Take SiO2 (P4_12_12). Which thickness of a film with (001) faces gives it an electron affinity of 3.962 eV, to within 0.007 eV? We'll find out by running HSE06 in VASP 6.6.1. The geometries here were relaxed with PBE first. These calculations used them as they were. The choices are 7.1, 8.9, 10.7 and 12.4 Å. Those are the only settings we can run.

The first run is at 12.4 Å, and it gives 3.940 eV. Too low at the extreme setting. So we can drop that end and look only the other way. 8.9 Å is next. The result is 4.027 eV. Now we've bracketed it. The answer is somewhere between 8.9 Å and 12.4 Å. Next run: 10.7 Å. Result: 3.961 eV. That is close enough to 3.962 eV. The search is done after three runs.

The table below lists every run so far, in order.

```
thickness (Å),electron affinity (eV)
12.4,3.940
8.9,4.027
10.7,3.961
```